The question here is at which strain along [110] under uniaxial stress the mean nearest-neighbour distance of YPdBi (half-Heusler) reaches 2.8917 Å, within 0.0005 Å. We answer it with PET-MAD-S 1.6 calculations in UPET. Runs can be done at 0, +1, +2 and +3 %, but not at any setting in between or beyond.

The search begins at 0 %, with a result of 2.8945 Å. The first run used the setting at one end of the range, and its value came out too high. That leaves only settings on one side, so the next run uses +1 %. It gives 2.8917 Å. This lies within the tolerance, and we stop here after two runs.